# Pressure needed for the target minimum direct gap of Al2GaInN4 (I-4)

Goal: the pressure at which the minimum direct gap of Al2GaInN4 (I-4) reaches 2.713 eV, within 0.020 eV. Calculations with r2SCAN in the unnamed plane-wave code answer this. The structures used here had been relaxed with PBEsol. Calculations can be run at 0, 2.5, 5, 7.5 and 10 GPa and at no other settings.

Starting at 10 GPa gives 2.859 eV. Since the first run, at an extreme setting, came out too high, settings on only one side are left. Next: 5 GPa, giving 2.711 eV. The target, 2.713 eV, is met within tolerance. Search complete. Exactly 2.713 eV would follow at about 5.07 GPa, interpolating between the runs.